Matching a wanted Debye temperature within crystals of 5 elements

Question: which of 13 crystals of 5 elements has a Debye temperature of 194.78 K, within 10.00 K? The Debye temperature is calculated one candidate at a time with PET-MAD-S 1.6 in UPET.

The table lists the mean nearest-neighbour distance of each candidate, taken from earlier calculations.

```
candidate       structure  mean nearest-neighbour distance (Å)
Ga2In4Sb3AsP2          P1                                2.530
Zn6Be4Te6Se3S          Pm                                2.396
ZnAg2SnSe3S            Cm                                2.453
AlGaIn2Sb2As2       P-4m2                                2.611
Al2Ga2Bi2SbP           C2                                2.529
MgZnCdHgTe4          Aem2                                2.715
BaSrZn2N2F2          P4mm                                2.293
Al3Ga2InPN5            Cm                                1.968
Ba4Y2ScInSe10          Cm                                2.829
NaLi2Sc3N3Cl3          Cm                                2.291
Cd2Cu4Si2TeSe7         Cm                                2.390
AlGa4In2AuSb8          Cm                                2.675
Mg4Ga2Ag2Se7S          Pm                                2.445
```

In earlier results for crystals of 5 elements, mean nearest-neighbour distance and Debye temperature mostly move in opposite directions: a larger mean nearest-neighbour distance goes with a lower Debye temperature. The next candidate is chosen on that basis.

The first candidate is BaSrZn2N2F2. Its Debye temperature comes out as 287.86 K. Too high. ZnAg2SnSe3S, whose mean nearest-neighbour distance is 2.453 Å, is larger in mean nearest-neighbour distance and gives 191.59 K. The result is close enough to 194.78 K, and the search ends with this crystal.